Screening of crystals of space group Pmm2 for a target longitudinal speed of sound

To identify which of 14 crystals of space group Pmm2 reaches a longitudinal speed of sound of 4.02 km/s within 0.10 km/s, the longitudinal speed of sound is calculated candidate by candidate with SevenNet-0 as implemented in SevenNet.

As a starting point, the volume per atom of each candidate, as determined in earlier calculations, is shown below.

```
candidate	volume per atom (Å³)
FeCoNi2	11.037
ZrMoN2	11.155
HfMoN2	10.872
TaW2MoC4	10.863
HfTiMo2N4	10.501
TaNbCN	11.439
BaHf2SnO6	14.764
Fe2Ni2AuPt3	13.771
AgPtMo2	15.830
Mg3Cd3SeS5	19.955
Fe2CoNi2Pt3	12.873
TiMoN2	10.003
Ta3Nb3As2P4	16.746
Al5BAs6	21.778
```

Among crystals of space group Pmm2, a larger volume per atom has been found in earlier results to go mostly with a lower longitudinal speed of sound, and the selection was guided accordingly. Calculation of FeCoNi2 as the first candidate yields 4.93 km/s. This result is too high, so a crystal with a larger volume per atom is taken next: Fe2Ni2AuPt3, with a volume per atom of 13.771 Å³. It gives 4.02 km/s. The target of 4.02 km/s is reached within the tolerance, and the search was completed after two runs with this crystal.